Which pressure gives Ge7TeSe6 (C2/m) a lattice parameter a of 17.226 Å within 0.020 Å? Calculations with MACE-MPA-0 in MACE answer this. No settings other than 0, 1.5, 3 and 4.5 GPa can be run.

Starting from 3 GPa gives 17.333 Å. The value so far is too high. Since pressure usually shortens the lattice parameters, the next run uses 4.5 GPa, which gives 17.216 Å. The tolerance is met, and the search concludes. The interpolated setting for exactly 17.226 Å is about 4.37 GPa.